## Search over pressure for a target lattice parameter a in InAgSi2O6 (I-42m)

The aim is to find the pressure that brings the lattice parameter a of InAgSi2O6 (I-42m) to 5.00 Å, within 0.01 Å. We answer this with r2SCAN in VASP 6.6.1. The available settings are limited to 0, 4, 8 and 12 GPa.

The search begins at 0 GPa, which gives 5.03 Å.

The current value is too high. Since pressure usually shortens the lattice parameters, the next run uses 4 GPa and gives 5.00 Å. The search therefore ends after two runs, since the result falls within the tolerance.